Which of 10 crystals that contain lanthanum has an elastic constant C12 of 85 GPa, to within 2 GPa? The elastic constant C12 is calculated for one candidate after another with PET-OMAD-S in UPET 0.3.1.

Each candidate's mean nearest-neighbour distance, taken from earlier calculations, appears in the following table.

| candidate | structure | mean nearest-neighbour distance (Å) |
|---|---|---|
| LaNi2Si2 | I4/mmm | 2.4741 |
| La3InN | Pm-3m | 2.7590 |
| LaMgAg2 | Heusler | 3.1175 |
| LaCuO2 | R-3m | 1.9517 |
| KLaS2 | R-3m | 2.9798 |
| Ca2LaPC | P4mm | 2.4758 |
| LaMg | CsCl type | 3.3919 |
| LaZn3Si2 | P6/mmm | 2.6557 |
| LaYO3 | P-6m2 | 2.3146 |
| La2Sc2SiPb | I4mm | 3.0017 |

For crystals that contain lanthanum, earlier results indicate that elastic constant C12 mostly falls where mean nearest-neighbour distance is larger. The search uses this to pick candidates.

Starting with LaMgAg2, the calculation gives 46 GPa. The value lies below the target. A candidate with a smaller mean nearest-neighbour distance is needed. LaZn3Si2, at 2.6557 Å, gives 59 GPa. Since the result is too low, LaYO3 is chosen next for its smaller mean nearest-neighbour distance of 2.3146 Å, and it gives 86 GPa. This crystal is the one that was looked for, and the search ends here.